Using PBEsol in VASP, I look for the biaxial strain in the (110) plane at which GeO2 (P4_12_12) reaches an in-plane stress of 0.706 GPa, within 0.070 GPa. I can run calculations only at the following settings: -1.6, -0.8, +0.8 and +1.6 %.

My first run is at +0.8 %. It gives 0.333 GPa. Result so far: too low. It is known that more stretching needs more tensile stress, which points to +1.6 %. That run gives 0.657 GPa. This result lies within the tolerance of the target, and I stop after two runs.